## Adjusting pressure to reach a target density in FeCu6GeS8 (F-43m)

Target for this search: a density of 5.245 g/cm³ for FeCu6GeS8 (F-43m), within 0.040 g/cm³, set by choosing the pressure. The runs are done with PET-OMat-S in UPET. At present, the calculations can be carried out at 0, 5, 10 and 20 GPa only.

At 0 GPa, the first result is 4.430 g/cm³. At present the value is too low. Physics tells us that pressure raises the density, so 10 GPa comes next. Its result is 4.926 g/cm³. Following a linear estimate from the last two results, the target lies near 16.4 GPa, so the next run is at 20 GPa. It gives 5.267 g/cm³. The search is complete after three runs, since the value meets the tolerance.

The table below lists every run described above, in the order in which it was made.

| pressure (GPa) | density (g/cm³) |
|---|---|
| 0 | 4.430 |
| 10 | 4.926 |
| 20 | 5.267 |